At which biaxial strain in the (001) plane does SnO (Pmn2_1) have a band gap of 1.66 eV, within 0.01 eV? The calculations below, done with mBEEF in VASP 6.6.1, answer this. These values rest on structures relaxed with r2SCAN+rVV10. Runs are possible only at -2, -1, 0, +1 and +2 %.

The first setting is -2 %. The result is 1.56 eV. With the first run at the limit of the range giving a value that was too low, every remaining setting lies on one side of it. Next in line was 0 %, which gave 1.70 eV.

A linear estimate through the last two runs gives about -0.6 %. -1 % is the nearest setting there, with 1.64 eV. There is no setting that meets 1.66 eV within the tolerance. The results for the neighbouring settings -1 % and 0 % lie on either side of it, and neither is close enough. -1 % is the closer one, at 1.64 eV. Joining the two results with a straight line gives about -0.7 % for the target.